### Matching a chosen elastic constant C44 within crystals with the half-Heusler structure that contain phosphorus

The question is which of 8 crystals with the half-Heusler structure that contain phosphorus has an elastic constant C44 of 88 GPa, to within 4 GPa. The elastic constant C44 is calculated for one candidate at a time with PBEsol in VASP. For each candidate, the formation energy from previous calculations is listed below.

```
candidate  formation energy (eV/atom)
LiMgP                           −0.77
LuNiP                           −0.99
TiCoP                           −1.10
NaSrP                           −0.79
VNiP                            −0.36
NaZnP                           −0.22
VFeP                            −0.80
MgAgP                           −0.19
```

Earlier results for crystals with the half-Heusler structure that contain phosphorus show that those with a higher formation energy mostly have a lower elastic constant C44, which guides the choice here.

First up is NaZnP, which gives 11 GPa. The value falls short, so we pick NaSrP, with a lower formation energy of −0.79 eV/atom. Result: 16 GPa. That is too low, so a crystal with a lower formation energy is next: TiCoP, whose formation energy is −1.10 eV/atom. It gives 119 GPa. The last two results, joined by a straight line, point to a formation energy of about −1.01 eV/atom. Running LuNiP (−0.99 eV/atom), the nearest remaining, gives 47 GPa. Search ended with nothing in range. To reach 88 GPa, the crystal would need a formation energy somewhere between −1.10 eV/atom and −0.99 eV/atom, judging by the results so far and the rule we have followed. No untried candidate falls there. Best result: 119 GPa, for TiCoP.